**Finding a wanted effective electron mass among sheets that contain sulfur**

Among 16 sheets that contain sulfur, one with an effective electron mass of 0.41 mₑ is sought. The tolerance is 0.02 mₑ. Candidates are calculated one after the other with LDA in SIESTA 5.4.2. The table below shows the band gap for each candidate. These values come from earlier calculations.

| candidate | form | band gap (eV) |
|---|---|---|
| PtS2 | single layer | 1.8 |
| Ga6Se5S | single layer | 2.3 |
| SnS2 | single layer | 1.4 |
| TiSn2S6 | 2 layers | 0.3 |
| In4Te2SeS | single layer | 1.5 |
| ZrSn2S6 | single layer | 0.7 |
| HfSeS | 3 layers | 0.3 |
| HfPtSe3S | single layer | 0.5 |
| In2SeS | 3 layers | 1.0 |
| GeSn2Se3S3 | 2 layers | 0.4 |
| ZrHf2S6 | 2 layers | 0.8 |
| ZrS2 | 3 layers | 0.8 |
| SiS2 | 2 layers | 1.3 |
| GeS | single layer | 1.2 |
| Ga2SeS | 2 layers | 1.8 |
| HfS2 | single layer | 1.0 |

Among sheets that contain sulfur, a larger band gap mostly goes with a smaller effective electron mass. Earlier results show this. The choice of candidate follows from it.

The search starts with HfS2. The result is 0.38 mₑ. This lies below the target. The search moves to a smaller band gap. The candidate is ZrHf2S6 (0.8 eV), and it gives 0.42 mₑ. This is the crystal sought. The search is complete.